The question is at which strain along [001] under uniaxial stress the density of HfCrFe2 (P4/mmm) reaches 11.06 g/cm³, within 0.01 g/cm³. Calculations with PET-MAD-S 1.6 in UPET 0.3.1 answer it. The set of accessible settings is limited to -3.6, -2.4, -1.2 and 0 %.

The search starts at 0 %. The result is 10.95 g/cm³. The last result was too low. It follows from physics that stretching a crystal usually lowers its density. The search accordingly proceeds to -2.4 %. The run gives 11.06 g/cm³. This value is within the tolerance around the target of 11.06 g/cm³. The search is complete after two runs.